The biaxial strain in the (001) plane at which the band gap of CdGeH2O4 (Pm) reaches 1.361 eV, within 0.004 eV, is determined from PBE+D3(BJ) calculations performed with GPAW. The geometries used here were obtained from an earlier relaxation with PBEsol. Calculations were restricted to -3, -2, -1 and 0 %.

At -2 %, a value of 1.387 eV is obtained. Being too high, this value is followed by a second run at 0 %, which is needed to determine the direction of change and gives 1.330 eV. A linear estimate from the last two runs places the target near -1.1 %, so the closest available setting, -1 %, is used next and yields 1.360 eV. This result is within the tolerance, so the search was concluded.